### A search among crystals of space group C222 for a prescribed maximum zone-centre phonon frequency without LO shift

Calculations with SevenNet-l3i5, performed in SevenNet for one candidate at a time, are used to find which of 9 crystals of space group C222 has a maximum zone-centre phonon frequency without LO shift of 790.68 cm⁻¹ to within 30.00 cm⁻¹.

Values of the mean nearest-neighbour distance from earlier calculations are listed below for all candidates.

| candidate | mean nearest-neighbour distance (Å) |
|---|---|
| Cr2MoSn6 | 2.93 |
| Zr3HfO8 | 2.08 |
| NbSi4Ge6Sn | 2.45 |
| Sn5Pb3 | 3.11 |
| In8AuSb | 2.92 |
| ZrV3Si8 | 2.53 |
| HfSi4Ge6Sn | 2.46 |
| Ge2SnO6 | 1.77 |
| Ge5Pb3 | 2.80 |

Among crystals of space group C222, a larger mean nearest-neighbour distance has in earlier results mostly gone with a lower maximum zone-centre phonon frequency without LO shift, and the selection is guided accordingly. The search begins with Ge5Pb3, which gives 160.24 cm⁻¹. Since the result is too low, the search moves to a smaller mean nearest-neighbour distance. The candidate Ge2SnO6, whose mean nearest-neighbour distance is 1.77 Å, gives 958.07 cm⁻¹. A straight line through the last two results puts the target at a mean nearest-neighbour distance of about 1.99 Å. Of the remaining candidates, Zr3HfO8 comes closest, at 2.08 Å, and gives 774.07 cm⁻¹. This crystal therefore meets the target of 790.68 cm⁻¹, and the search concludes after three runs.